Finding the biaxial strain in the (010) plane at which Sr2HfTiO6 (Amm2) reaches a set density

This search looks for the biaxial strain in the (010) plane that gives Sr2HfTiO6 (Amm2) a density of 6.28 g/cm³, within 0.01 g/cm³. All runs use SevenNet-0 in SevenNet 0.13.0. The choice is limited to -2.4, -1.6, -0.8 and 0 %. Runs at other settings are not possible.

Run 1, at 0 %: 6.14 g/cm³. Current value: too low. Since stretching a crystal usually lowers its density, the search moves toward -0.8 %. The run at -0.8 % gives 6.21 g/cm³. Drawing a straight line through the two latest runs points to about -1.60 %. So the next run is at -1.6 %, which gives 6.28 g/cm³. This is within the tolerance. The search ends here.